The task is to find the strain along a shortest lattice vector under uniaxial stress at which BiSbTe2Se (single layer) has an ionisation energy of 5.21 eV, to within 0.01 eV. The calculations use PBEsol in VASP. Our choice is restricted to -3, -1.5, 0, +1.5 and +3 %, because these are the only settings at which a run can be done.

The first run, at 0 %, gives 5.14 eV.

The value is below the target, but one run does not show the direction. So we try −3 %, which gives 4.98 eV.

A straight line through the last two runs reaches the target at about +1.3 %. The nearest setting available is +1.5 %, and it gives 5.21 eV.

That is within the tolerance, and the search ends here.